### Search among crystals of two elements for a specified Debye temperature

For 10 crystals of two elements, the Debye temperature is computed one by one with PBEsol using VASP 6.6.1, until a value of 361.2 K within 8.0 K is found.

The table below lists the candidates together with their volume per atom, as obtained in earlier calculations.

| candidate | structure | volume per atom (Å³) |
|---|---|---|
| HfAu | P4/nmm | 18.740 |
| YGe | Cmcm | 22.003 |
| Ti3W5 | R32 | 15.865 |
| GaAs | zinc blende | 22.677 |
| PtRu3 | Cu3Au type | 13.700 |
| AgAu | P4/mmm | 16.741 |
| In2Au | antifluorite | 23.251 |
| LiI | zinc blende | 31.741 |
| Al3Ir | Pmm2 | 14.355 |
| IrSi | P2_13 | 13.220 |

For crystals of two elements, a lower Debye temperature has mostly been found together with a larger volume per atom in earlier results, and candidates are chosen on this basis.

The search is begun with Ti3W5, for which 251.8 K is obtained. The value falls short of the target. Next, IrSi is chosen for its smaller volume per atom (13.220 Å³), and 368.3 K is obtained. This is the crystal that was sought, and the search ends after two runs.